### Crystals that contain zirconium with a given formation energy

Which of 10 crystals that contain zirconium has a formation energy of -1.618 eV/atom, within 0.100 eV/atom? The formation energy is calculated with r2SCAN in the unnamed plane-wave code, one candidate at a time. Earlier calculations provide the mean nearest-neighbour distance for all candidates, as shown here.

```
candidate    structure  mean nearest-neighbour distance (Å)
ZrTaCu            I4mm                               2.7863
ZrVN2             Pmm2                               2.1629
NaZr2BiO6           R3                               2.1159
ZrP           P6_3/mmc                               2.6236
Mg2ZrO4          I-42d                               1.9672
ZrHfTi2N4        I-4m2                               2.1806
Zr4Ti4CuAg3       I4mm                               2.8236
ZrHf2TaN4        I-4m2                               2.2390
Zr3Mo2            R-3m                               2.7574
ZrTiPb2O6         P4mm                               2.0615
```

In earlier results for crystals that contain zirconium, those whose mean nearest-neighbour distance is larger mostly have a higher formation energy. The selection follows this rule, restricted to crystals that contain zirconium. ZrTiPb2O6 comes first and gives -2.629 eV/atom. This is too low, so a crystal with a larger mean nearest-neighbour distance is next: ZrHf2TaN4, with 2.2390 Å. It gives -1.666 eV/atom. This crystal is the one that was looked for. No further candidates are checked.